At which pressure does the lattice parameter c of Cs2NaLaCl6 (P4/mmm) reach 5.3195 Å, within 0.0200 Å? We answer this with PBEsol calculations in GPAW 26.7.0. Calculations are available only at 0, 2, 4, 6 and 8 GPa.

The first run, at 2 GPa, gives 5.4235 Å. 4 GPa is chosen next because the value is too high and pressure usually shortens the lattice parameters. This run gives 5.3330 Å. The result is close enough to the target of 5.3195 Å, so no further runs are needed.